## Candidates from crystals that contain germanium with a required minimum direct gap

We look for a crystal among 11 crystals that contain germanium whose minimum direct gap is 1.47 eV, to within 0.10 eV. Each candidate is calculated in turn with PBE, using GPAW 26.7.0.

For each candidate, the formation energy is already known from previous calculations. The values are:

```
candidate,structure,formation energy (eV/atom)
SiGeO4,P321,-2.105
TlGeI3,P2_1/m,-0.567
HfTiGe2O8,Cmmm,-2.370
GePSe3,P2_1/c,-0.141
GeTe4C,Cc,0.468
Sc2GeTe4,I-4m2,-0.814
Zn4SiGeSn2O12,R3,-1.601
SiGe,P-3m1,0.036
SiGe2SnO8,P2,-1.773
MgGeO3,R-3,-2.111
Si3GeO8,P3,-2.390
```

Among crystals that contain germanium, a higher formation energy has mostly gone together with a smaller minimum direct gap in earlier results. The search uses this as a guide.

Starting with SiGe, we obtain a minimum direct gap of 0.23 eV. That is below the target, so we choose Sc2GeTe4, whose formation energy of -0.814 eV/atom is lower. It gives 0.24 eV. This is too low, so a crystal with a lower formation energy is next: SiGe2SnO8, whose formation energy is -1.773 eV/atom. It gives 1.85 eV. Following a straight line through the last two results, the target should lie near a formation energy of -1.547 eV/atom. The closest remaining candidate, Zn4SiGeSn2O12 at -1.601 eV/atom, gives 1.49 eV. This crystal is the one sought, and the search ends with four runs in total.